Finding a target band gap among crystals that contain arsenic

Out of 10 crystals that contain arsenic, we look for a crystal whose band gap comes to 0.894 eV, allowing 0.050 eV. Its band gap is computed candidate by candidate with PBE in GPAW. It should be kept in mind that the geometries come from a prior relaxation with PBEsol. For each candidate, the mean atomic mass is known in advance, as shown in the following table.

| candidate | mean atomic mass (u) |
|---|---|
| GaAl3As4 (Cc) | 56 |
| Al2InAs2P (P3m1) | 58 |
| Ga4InAsP4 (I-4) | 59 |
| In4SbAsP2 (Pm) | 90 |
| MnAs (NiAs type) | 65 |
| Ga2InAs3 (P3m1) | 80 |
| In6As4PN (Pmm2) | 86 |
| Ga2InAs2P (I-4m2) | 73 |
| RbSr2AsI2 (P-6m2) | 98 |
| Al4GaAs2P3 (Cm) | 42 |

Since earlier results for crystals that contain arsenic show that a higher mean atomic mass mostly goes with a smaller band gap, the mean atomic mass of each candidate serves as a guide in choosing which one to try.

The search begins with GaAl3As4, which yields 1.397 eV.

Being above the target, the result points toward a higher mean atomic mass, so we calculate Ga2InAs2P (73 u) and find 0.469 eV.

The linear estimate based on the two most recent results is a mean atomic mass of about 65 u. MnAs comes closest among the remaining crystals, at 65 u, and gives 0.000 eV.

With MnAs, the value moved away from the target rather than toward it. This shows that the mean atomic mass is not the only factor, and the search goes on. Because the last value is too low, the next candidate should have a lower mean atomic mass. Al2InAs2P, at 58 u, is chosen and yields 0.926 eV.

This crystal is therefore the one the search was looking for.